# Searching crystals that contain aluminium for a given minimum direct gap

I look among 11 crystals that contain aluminium for one with a minimum direct gap of 0.41 eV, within 0.07 eV. Each candidate is calculated separately with PBEsol+D3 in SIESTA 5.4.2. Before these calculations, I relaxed the crystal structures with a different method, PBEsol.

The mean atomic mass is known for all candidates. The table below shows it.

```
candidate    structure  mean atomic mass (u)
AlGa2As2P         P3m1                 57.87
AlGaInAs3           Cm                 72.72
AlGaS3              Cm                 38.58
AlGa2InO6        P-3m1                 37.72
GaAlAs2          P-4m2                 61.64
AlIn2N3          I-4m2                 49.77
Al3Ga2Sb4As        R3m                 78.24
NaLiAl2Se4      C222_1                 49.97
Al2GaIn2As5        R3m                 72.79
Al5As4P             Cm                 46.56
Al3In2SbAs4        R3m                 73.20
```

For crystals that contain aluminium, a higher mean atomic mass has mostly gone with a smaller minimum direct gap in earlier results, and this guides my choice. For Al5As4P, the first candidate, I get a minimum direct gap of 1.86 eV. Since the value is too high, I move to Al3In2SbAs4, whose mean atomic mass is higher at 73.20 u. The result is 0.45 eV. This is the crystal I was looking for, so the search ends after two runs.